Finding the share of Ga replaced by In at which Ga2TeS2 (I4_1md) reaches a target lattice parameter c

The goal is a lattice parameter c of 10.9566 Å for Ga2TeS2 (I4_1md), within 0.0400 Å, by adjusting the share of Ga replaced by In. The runs below were done with PBEsol in VASP. Of all the settings one might want, only 0, 25, 50, 75 and 100 % can actually be computed.

At 25 % the result is 10.2807 Å. This is too low. One run does not show which direction to move in, so the second run is at 50 %, giving 10.4888 Å. The result moved toward the target but did not reach it. A run further along, at 75 %, gives 10.7198 Å. That moved in the right direction but not far enough. Going further, to 100 %, gives 10.9524 Å. That counts as a match for the target, and the search is finished after four runs.